The question here is at which biaxial strain in the (110) plane the mean nearest-neighbour distance of BaSrMo2O6 (P4/mmm) reaches 2.1361 Å, within 0.0010 Å. I answered it with PBEsol calculations in VASP. Keep in mind that we can run it at -1, 0, +1 and +2 %, and at no other setting.

I started at 0 %, which gave 2.1488 Å. Up to now the value is too high. It is known that stretching a crystal usually moves its atoms apart. Following that, the search moves on to −1 %, where the result is 2.1363 Å. This result is close enough to 2.1361 Å, so no further runs are needed. The search took two runs in total.